## Finding a set minimum direct gap among crystals of space group P3m1

The question is which of 10 crystals of space group P3m1 reaches a minimum direct gap of 0.29 eV, within 0.04 eV. Each candidate is calculated in turn, with LDA in CP2K 2026.2. The structures used here come from a relaxation with r2SCAN+D3(BJ). That step came first.

Known mean atomic mass of the candidates:

<table>
<tr><th>candidate</th><th>mean atomic mass (u)</th></tr>
<tr><td>Al2Ga6TeSe7</td><td>72</td></tr>
<tr><td>Ga3InSe4</td><td>80</td></tr>
<tr><td>Al4Se3S</td><td>47</td></tr>
<tr><td>In4Se3S</td><td>91</td></tr>
<tr><td>Ga4Se3S</td><td>68</td></tr>
<tr><td>Sn3Se4S2</td><td>82</td></tr>
<tr><td>Ga3InS4</td><td>57</td></tr>
<tr><td>Ga5In3Se6S2</td><td>77</td></tr>
<tr><td>Ga3InTe4</td><td>104</td></tr>
<tr><td>ZrSnSe2S2</td><td>72</td></tr>
</table>

For crystals of space group P3m1, earlier results link mean atomic mass and minimum direct gap. A higher mean atomic mass mostly comes with a smaller minimum direct gap. The choice below follows this. Ga4Se3S is calculated first. The minimum direct gap is 0.82 eV. Too high. So the next candidate has a higher mean atomic mass. This is Sn3Se4S2, at 82 u. Result: 0.89 eV. The result of Sn3Se4S2 contradicts the rule of thumb. It lies further from the target. The mean atomic mass is not the only factor. The search goes on. To bring the value down, a crystal with a higher mean atomic mass is needed. Ga3InTe4, with 104 u, gives 0.29 eV. This crystal meets the target. The search is complete.